Films that contain indium with a chosen surface energy

The aim is to find, among 11 films that contain indium, a crystal whose surface energy is 0.24 J/m², to within 0.04 J/m². Candidates are calculated one after the other using SevenNet-l3i5 in SevenNet.

The table below lists the mean nearest-neighbour distance of each candidate, taken from earlier calculations.

| candidate | crystal structure | film | mean nearest-neighbour distance (Å) |
|---|---|---|---|
| In2SbP(11-20) | R-3m | 6.0 Å | 2.73 |
| MgIn2N2(11-20) | R-3m | 10.0 Å | 2.17 |
| In2O3(0001) | R-3c | 7.4 Å | 2.09 |
| In2CoNi(110) | P4/mmm | 6.6 Å | 2.67 |
| AlInP2(010) | Pmc2_1 | 13.8 Å | 2.44 |
| YScInN3(11-20) | P3m1 | 10.1 Å | 2.20 |
| In5AsN4(100) | Imm2 | 5.5 Å | 2.17 |
| AlGa2In2As5(11-20) | R3m | 4.2 Å | 2.48 |
| AlInBSb3(010) | Cm | 8.3 Å | 2.41 |
| InSb(10-10) | wurtzite | 12.2 Å | 2.85 |
| LuInO3(0001) | R-3 | 9.8 Å | 2.12 |

Among films that contain indium, a larger mean nearest-neighbour distance has mostly gone with a lower surface energy in earlier results. That is a useful guide for picking the next candidate.

The first candidate is MgIn2N2(11-20), and its surface energy comes out as 0.98 J/m². To bring the value down, a crystal with a larger mean nearest-neighbour distance is needed. In2CoNi(110), with a mean nearest-neighbour distance of 2.67 Å, gives 0.88 J/m². Too high. Moving to a larger mean nearest-neighbour distance, the next choice is InSb(10-10) (2.85 Å), which yields 0.27 J/m². The result falls within the tolerance, so this crystal is the answer and no more candidates need checking.